The question is which share of Ge replaced by C brings the Young's modulus of Ge (diamond) to 850.09 GPa, within 100.00 GPa. It is answered by PBE calculations carried out with GPAW 26.7.0. Runs are available at 12.5, 50, 75 and 100 % and at no intermediate or further settings.

The first run, at 12.5 %, gives 116.53 GPa. The first run used a setting at one end of the available range, and the result was too low. Only settings on one side are therefore left, and 50 % was run next. It gave 343.99 GPa. The last step did not go far enough, although the direction was correct. The run at 75 % gives 516.94 GPa. The direction was right, but a larger step is needed. At 100 %, the result is 1118.66 GPa. The search ends without a setting that fits. Between 75 % and 100 %, two neighbouring settings, the result passes 850.09 GPa, yet neither is close enough. The best is 100 % at 1118.66 GPa. Interpolating linearly gives about 89 % for the target.